Among 9 crystals that contain aluminium, a crystal with a minimum direct gap of 2.93 eV ± 0.10 eV is sought. Candidates are calculated one after another using GPAW at the r2SCAN level. These calculations start from structures relaxed with a different method, PBE.

Known values of the mean atomic mass for all candidates are given in the following table.

| candidate | structure | mean atomic mass (u) |
|---|---|---|
| AlN | zinc blende | 20 |
| AlGaInAs3 | Imm2 | 73 |
| AlGa3P4 | P3m1 | 45 |
| Al3GaAs3P | Cm | 51 |
| Al2SbP | P3m1 | 52 |
| AlGa2N3 | Imm2 | 35 |
| GaAlAs2 | P-4m2 | 62 |
| YAlO3 | cubic perovskite | 33 |
| TaAlO4 | P-4m2 | 45 |

For crystals that contain aluminium, earlier results indicate that the minimum direct gap is mostly smaller where the mean atomic mass is higher. The candidates are chosen on this basis.

1. The search begins with AlN, giving 4.73 eV.
2. As the last result is too high, AlGa2N3, with a higher mean atomic mass (35 u), was calculated next and gave 2.88 eV.

This crystal reproduces 2.93 eV within the tolerance and is therefore the one that was looked for.